**Biaxial strain in the (001) plane required for a target mean nearest-neighbour distance in PbTe (NiAs type)**

This entry documents a search for the biaxial strain in the (001) plane at which PbTe (NiAs type) attains a mean nearest-neighbour distance of 3.287 Å (tolerance 0.002 Å), using optB88-vdW in SIESTA. The search is restricted to the computed settings, namely -4.5, -3, -1.5 and 0 %.

The first run, at -1.5 %, gives 3.301 Å.

As stretching a crystal usually moves its atoms apart, and the value obtained so far was too high, the search continued with -3 %. The result was 3.287 Å. The search therefore ends, having required two runs in total.